To find out at which share of Ni replaced by In the lattice parameter c of NiBr2 (R-3m) equals 18.251 Å to within 0.008 Å, a series of PBE+D3(BJ) calculations was run in VASP. Only the settings 0, 8.33, 14.29 and 25 % were available for the runs.

Starting at 25 %, the calculation returns 18.309 Å.
Run one used an end setting and came out too high. That leaves settings on one side only. Next is 14.29 %, which gives 18.249 Å.
As this falls within the allowed deviation from 18.251 Å, the search stopped here, having taken two runs in total.
From interpolation between the runs, the setting that gives exactly 18.251 Å is about 14.65 %.